Among 10 crystals that contain tantalum, the search looks for a mean nearest-neighbour distance of 2.77 Å, allowing 0.03 Å. Each candidate is calculated separately with PBE in GPAW 26.7.0. Candidates, with their mean atomic mass as already known:

| candidate | mean atomic mass (u) |
|---|---|
| ZrHfTaO6 (P3m1) | 60.7 |
| TaNb2Co8Mo (P3m1) | 77.8 |
| Ti2Ta2NbC5 (Imm2) | 61.1 |
| Ti2TaCrC4 (Cmmm) | 47.1 |
| TaAl2 (P6_222) | 78.3 |
| LaScTa2O8 (C2) | 56.1 |
| TaVIr2 (P4/mmm) | 154.1 |
| Ta2NbV2CrC4 (Pm) | 65.7 |
| Ti2TaSi4Ge2 (P2) | 59.4 |
| TaCu (P4/mmm) | 122.2 |

Previous results on crystals that contain tantalum indicate that the mean nearest-neighbour distance is mostly larger when the mean atomic mass is higher. This trend directs the search. First, TaAl2 is calculated. Result: 2.73 Å. Since the value is below the target, the search moves to a higher mean atomic mass. TaCu, at 122.2 u, yields 2.77 Å. This crystal is the one sought, and the search stops after two runs.